Selection by elastic constant C12 from crystals that contain lanthanum

The task in this entry is to find, among 9 crystals that contain lanthanum, one whose elastic constant C12 is 70.71 GPa within 4.00 GPa. Each candidate is calculated separately with PBE in VASP 6.6.1.

The following table collects the formation energies of the candidates, taken from earlier calculations.

| candidate | structure | formation energy (eV/atom) |
|---|---|---|
| LaYO3 | P3m1 | -3.470 |
| LaYS3 | P3m1 | -2.063 |
| KLaTi2O6 | Fm-3m | -3.014 |
| NaLaTi2O6 | P4/mmm | -3.061 |
| LaBi | rock salt | -1.070 |
| Li3LaBiP | P3m1 | -0.850 |
| LaP | rock salt | -1.596 |
| LaAl3Ni | I4mm | -0.562 |
| La2O3 | P-3m1 | -3.447 |

I choose candidates with the help of earlier results for crystals that contain lanthanum: in these, the formation energy and the elastic constant C12 mostly move in opposite directions, so a higher formation energy points to a lower elastic constant C12.

For LaBi, the first candidate, the result is 13.53 GPa.

Since the result lies below the target, I choose a candidate with a lower formation energy. It is LaYS3 (-2.063 eV/atom), and the result is 64.74 GPa.

The value falls short of the target. Next comes KLaTi2O6, with a lower formation energy of -3.014 eV/atom, and it gives 104.76 GPa.

After three runs, I have not found a suitable crystal. The results and the search rule place the formation energy of the wanted crystal between -3.014 eV/atom and -2.063 eV/atom, and no candidate left untried lies in that interval. The nearest value I obtained was 64.74 GPa, for LaYS3.